The aim here is to identify, among 12 point defects in crystals that contain lithium, a crystal whose defect formation energy equals 4.152 eV within 0.400 eV. Candidates are calculated one after another with PBEsol in VASP 6.6.1. The table below lists the outward shift of the neighbours of each candidate, taken from earlier calculations.

| candidate | crystal structure | defect | mean outward shift of neighbours (Å) |
|---|---|---|---|
| Li4SO3 | P3m1 | Li vacancy (site 4 of 4), cell of 31 atoms | 0.04 |
| BaLi2Ta2O7 | I4/mmm | Ta vacancy, cell of 23 atoms | 0.09 |
| Li2Mg3As2Se | P4/mmm | As vacancy, cell of 31 atoms | 0.18 |
| Li2AlAuAs2 | R3m | Li vacancy (4-fold site), cell of 23 atoms | -0.32 |
| LiYCu4 | F-43m | Y vacancy, cell of 23 atoms | -0.09 |
| Li3Pb | Fm-3m | Pb vacancy, cell of 31 atoms | 0.03 |
| Li2Mg3Au | P-3m1 | Mg vacancy (14-fold site), cell of 35 atoms | -0.20 |
| LiGaSiO4 | C2/m | Li vacancy, cell of 27 atoms | 0.05 |
| LiYZrHf | P3m1 | Li-on-Zr antisite, cell of 36 atoms | -0.02 |
| Li3CrO4 | Pmn2_1 | O vacancy (site 3 of 3), cell of 31 atoms | 0.28 |
| LiNO3 | R-3c | N-on-Li antisite, cell of 40 atoms | 0.12 |
| LiInO2 | I4_1/amd | O vacancy, +1.2% biaxial strain in the (001) plane, cell of 31 atoms | 0.06 |

Previous results for point defects in crystals that contain lithium indicate that the defect formation energy is mostly higher where the outward shift of the neighbours is larger. This relation informs the selection. The search begins with the Ta vacancy in BaLi2Ta2O7, whose defect formation energy is calculated to be 17.845 eV. The result lies above the target. A candidate with a smaller outward shift of the neighbours is therefore selected, namely the Mg vacancy in Li2Mg3Au, at -0.20 Å, and its calculation yields 0.765 eV. A straight line through the last two results places the target at an outward shift of the neighbours of about -0.14 Å. Of the remaining candidates, the Y vacancy in LiYCu4 comes closest, with -0.09 Å, and gives 2.779 eV. On a linear estimate, the target should be met at an outward shift of the neighbours near -0.02 Å. The Li-on-Zr antisite in LiYZrHf, with an outward shift of the neighbours of -0.02 Å, is the nearest of the remaining crystals and gives 0.865 eV. Contrary to the rule of thumb, the calculation for the Li-on-Zr antisite in LiYZrHf moves the result away from the target, so factors other than the outward shift of the neighbours must play a part. The search continues. To raise the result, the search moves to a larger outward shift of the neighbours, selecting the O vacancy in LiInO2 (0.06 Å). The value obtained is 4.073 eV. This identifies the crystal sought, and the search concludes after five runs.